# Search for the strain along [0001] under uniaxial stress that sets the mean nearest-neighbour distance of GaInN2 (P3m1)

This section searches for the strain along [0001] under uniaxial stress that gives GaInN2 (P3m1) a mean nearest-neighbour distance of 1.998 Å, with a tolerance of 0.001 Å. All runs use PBEsol, as implemented in VASP 6.6.1. The available settings are limited to -1.2, 0, +1.2 and +2.4 %.

The first run, at 0 %, gives 1.993 Å.

Given that stretching a crystal usually moves its atoms apart and that the present value is too low, the next run uses +1.2 %. Its result is 1.998 Å.

This run is within the tolerance, and the search concludes after two runs.